We sought to identify which of 13 crystals of space group Cm has a band gap of 5.062 eV, to within 0.100 eV, by calculating the band gap of one candidate at a time with revPBE+D3(BJ) in Quantum ESPRESSO. The crystal structures used in these calculations had previously been relaxed with PBEsol.

For each candidate the mean atomic mass is already available, and the values are listed below.

```
candidate       mean atomic mass (u)
Cs4Sb3Br3                      113.7
AlIn5N6                         57.1
AlBN2                           16.5
Zn2SeS                          60.4
InAlN2                          42.5
Ga3In3Sb4As2                    99.2
Mg2SiGeO6                       24.5
K4Sb3Br3                        76.1
Ga3B3Sb4As2                     73.2
Hg2SeS                         128.1
Zn2Al3GaO8                      29.2
In4N3Cl3                        60.8
Al5In3Sb4As2P2                  73.6
```

In previous work on crystals of space group Cm, crystals with a higher mean atomic mass were found for the most part to have a smaller band gap. This observation informed the order in which candidates were examined.

The initial candidate was Zn2SeS, whose band gap came out at 1.832 eV. To raise the value, a candidate with a lower mean atomic mass was selected. AlBN2, with 16.5 u, gave 5.039 eV. This crystal thus satisfies the target of 5.062 eV and concludes the search.